Locating the target mean nearest-neighbour distance in a screen of crystals of space group R3m

Using MACE-MPA-0 in MACE, we calculate the mean nearest-neighbour distance of 10 crystals of space group R3m one by one until one reaches 2.186 Å within 0.040 Å.

Each candidate's mean atomic mass is known beforehand:

<table>
<tr><th>candidate</th><th>mean atomic mass (u)</th></tr>
<tr><td>RbLiTaNbO6</td><td>46.23</td></tr>
<tr><td>TaNb2Co8Mo</td><td>77.85</td></tr>
<tr><td>CsScPBr</td><td>72.19</td></tr>
<tr><td>SbAs</td><td>98.34</td></tr>
<tr><td>GaIn4As2N3</td><td>72.09</td></tr>
<tr><td>MgRh4O8</td><td>43.38</td></tr>
<tr><td>GaIn6SbAs6</td><td>95.00</td></tr>
<tr><td>CdAl2O4</td><td>32.91</td></tr>
<tr><td>CsYBr2Cl2</td><td>75.42</td></tr>
<tr><td>BiS3</td><td>76.29</td></tr>
</table>

For crystals of space group R3m, earlier results link a higher mean atomic mass mostly to a larger mean nearest-neighbour distance. The next candidate is chosen accordingly.

1. We start with BiS3. Its mean nearest-neighbour distance comes out as 2.595 Å.
2. Too high. We move to a lower mean atomic mass and take RbLiTaNbO6 (46.23 u), which gives 2.014 Å.
3. The value falls short, so we choose a higher mean atomic mass. GaIn4As2N3, with 72.09 u, gives 2.264 Å.

With all three runs done, the search has not reached its target of 2.186 Å. The mean atomic mass sought should fall between 46.23 u and 72.09 u, as the results and the search rule indicate, but the untried candidates all lie outside that range. The closest value, 2.264 Å, belongs to GaIn4As2N3.